The volume per atom of Ba2TiPbO6 (Amm2) should come to 15.80 Å³, within 0.06 Å³. Runs with SevenNet-0 in SevenNet search for the biaxial strain in the (001) plane that gives it. Settings are limited to -1.5, 0, +1.5 and +3 %.

The search starts at 0 %, which gives 15.30 Å³. Because stretching a crystal usually gives it more volume, a value that is too low points to +1.5 % as the next setting. It gives 15.60 Å³. A straight line through the last two runs reaches the target at about +2.5 %. The nearest available setting, +3 %, gives 15.92 Å³. The target of 15.80 Å³ falls between the results for +1.5 % and +3 %, and neither is close enough. The best available is +3 %, with 15.92 Å³. Interpolating linearly between the two gives about +2.4 %.